### Which of the films that contain germanium reaches the wanted ionisation energy

This section describes a search among 8 films that contain germanium for an ionisation energy of 5.049 eV, within a tolerance of 0.100 eV. Each candidate was calculated in turn with vdW-DF2 as implemented in SIESTA. All structures were taken from an earlier relaxation with PBE. For each candidate, the band gap is already known from earlier calculations, as listed below.

```
candidate       crystal structure              film  band gap (eV)
GeSnS2(010)                    Cm             4.0 Å            1.2
ZnGeN2(11-20)                 R3m             9.7 Å            0.3
GeSnO4(010)                  Cmmm             6.6 Å            1.1
TiGeO4(010)                  Cmmm             6.5 Å            1.7
ZnGeSeC(11-20)                R3m             5.3 Å            0.3
SiGe2(100)                  I-4m2   8.0 Å, H-capped            1.2
SiGe(001)                    Pmma  16.8 Å, H-capped            0.9
SiGeO4(110)                C222_1             5.1 Å            4.1
```

In earlier results for films that contain germanium, the band gap and the ionisation energy mostly rise together, so that a larger band gap goes with a higher ionisation energy. We use this to pick candidates.

For the first candidate, ZnGeSeC(11-20), the calculation yields an ionisation energy of 4.838 eV. This is below the target, so we turned to GeSnO4(010), whose band gap of 1.1 eV is larger. Its result is 7.857 eV. Since the result is too high, we moved to a smaller band gap and calculated SiGe(001) (0.9 eV), obtaining 5.010 eV. With this result, the crystal is identified after three runs.